The task is to find, among 11 crystals of space group Cmcm, a crystal with a Debye temperature of 159.95 K, within 10.00 K. Candidates are calculated one after another with PBE in VASP 6.6.1. The table below lists the mean nearest-neighbour distance of every candidate, taken from earlier calculations.

```
candidate    mean nearest-neighbour distance (Å)
Ge3Pb                                     2.5583
NaLiH4Cl2O2                               1.4750
LiTaO3                                    1.9177
Au                                        2.8499
MgHf2O5                                   2.0233
Li2AgAs                                   2.6193
WSiGe                                     2.6511
Li2AgBi                                   2.8462
Na2AgAs                                   2.8032
Si                                        2.3526
Ag2S                                      2.4425
```

Since earlier results for crystals of space group Cmcm show that a larger mean nearest-neighbour distance mostly comes with a lower Debye temperature, the candidates are chosen with this in mind. The first candidate is WSiGe, and its Debye temperature comes out as 516.13 K. The result exceeds the target. The next candidate therefore has a larger mean nearest-neighbour distance: Au (2.8499 Å), which gives 141.39 K. A straight line through the last two results puts the target at a mean nearest-neighbour distance of about 2.8401 Å. Of the remaining candidates, Li2AgBi comes nearest (2.8462 Å), and it gives 193.62 K. The search is therefore concluded without a crystal that meets the target of 159.95 K. On the evidence collected and by the search rule, the mean nearest-neighbour distance of the wanted crystal should lie between 2.8462 Å and 2.8499 Å. No candidate that has not yet been computed lies in this range. Of the crystals examined, Au came closest, with 141.39 K.